Matching a set value of elastic constant C13 in a screen of crystals of the NiAs type

It was to be determined which of 9 crystals of the NiAs type has an elastic constant C13 of 103.06 GPa within 1.00 GPa. Candidates were calculated one after the other using SIESTA at the PBEsol level. Values of mean nearest-neighbour distance from earlier calculations are collected below for all candidates.

```
candidate  mean nearest-neighbour distance (Å)
ScTe                                     2.916
ScSe                                     2.722
ZrSe                                     2.740
AlP                                      2.523
TiCu                                     2.443
ScS                                      2.598
PdTe                                     2.795
HfSe                                     2.714
AuHg                                     2.796
```

The selection is guided by earlier results for crystals of the NiAs type, in which a larger mean nearest-neighbour distance mostly went with a lower elastic constant C13.

For AlP, calculated first, the result was 73.50 GPa. A result below the target was obtained, so TiCu was selected, having a smaller mean nearest-neighbour distance of 2.443 Å. The calculation gave 102.55 GPa. This crystal meets the tolerance and is recorded as the result of the search, which required two runs.